We calculate the mean nearest-neighbour distance of 13 crystals of space group Cm one after the other with PW91 in SIESTA, until a value lies within 0.0300 Å of 2.6276 Å. The following table gives the known mean atomic mass of every candidate.

```
candidate    mean atomic mass (u)
Zr3HfTi2N4                     60
Al2In2AsP3                     56
AlGaO3                         29
ScGa3O6                        35
ZrTi7N4                        40
Li4SiGeO6                      19
Ti3VC2N2                       31
TiCrCN                         31
Al2GaInAsP3                    51
MgCd3Se2S2                     73
Zr3Hf2TiN4                     73
AlGaB2N4                       22
SiGe5Sn6                       92
```

The search draws on a trend seen earlier for crystals of space group Cm: a higher mean atomic mass mostly comes with a larger mean nearest-neighbour distance. We start with Al2In2AsP3: 2.4680 Å. Below target, so the search moves to MgCd3Se2S2, with a higher mean atomic mass (73 u), and obtains 2.5699 Å. That is too low, so a crystal with a higher mean atomic mass comes next: SiGe5Sn6, with a mean atomic mass of 92 u. It gives 2.6160 Å. The search therefore ends: this is the crystal sought.